Target minimum optical phonon frequency of NiTe (NiAs type): search over strain along [0001] under uniaxial stress

The minimum optical phonon frequency of NiTe (NiAs type) is to reach 99 cm⁻¹, within 1 cm⁻¹, by choice of the strain along [0001] under uniaxial stress. Runs use LDA in SIESTA 5.4.2. Calculations can be run at -3, -2, -1 and 0 % only.

A first run at -1 % yields 104 cm⁻¹. The result lies above the target, and a single run gives no direction. The run at -2 % gives 100 cm⁻¹. This meets the target within the tolerance. The search ends after two runs.